## Identifying a crystal with a specified volume per atom among crystals that contain phosphorus

The task is to identify, among 9 crystals that contain phosphorus, one with a volume per atom of 22.05 Å³ within 0.60 Å³. Calculations with PET-MAD-S 1.6 in UPET 0.3.1 are carried out for one candidate at a time. For all candidates the mean atomic mass is available in advance. The values are as follows.

| candidate | mean atomic mass (u) |
|---|---|
| SnP (rock salt) | 74.8 |
| HgPdP4 (Pc) | 71.8 |
| Al4In2PN5 (P3m1) | 36.5 |
| Nb2P2SeS (Imm2) | 59.8 |
| GaIn3Sb2P2 (Fmm2) | 90.0 |
| MoP (NiAs type) | 63.5 |
| MgRh6P4 (P-6m2) | 69.6 |
| CdRuP2 (R3m) | 68.9 |
| Ga2InBi2P (P3m1) | 117.2 |

For crystals that contain phosphorus, a higher mean atomic mass has mostly been accompanied by a larger volume per atom in earlier results. This relation is used to direct the search.

The search started from CdRuP2, for which the calculated volume per atom is 20.64 Å³.

Because the result is too low, a candidate with a higher mean atomic mass followed, namely SnP with 74.8 u. The calculated value is 21.37 Å³.

The last result is too low, so a crystal with a higher mean atomic mass was taken next: GaIn3Sb2P2, with a mean atomic mass of 90.0 u. It gave 28.52 Å³.

The search has concluded without a match. On the basis of the results so far and the rule that guided the search, the wanted crystal should have a mean atomic mass between 74.8 u and 90.0 u, but none of the untried candidates falls in that interval. The closest result was that of SnP, at 21.37 Å³.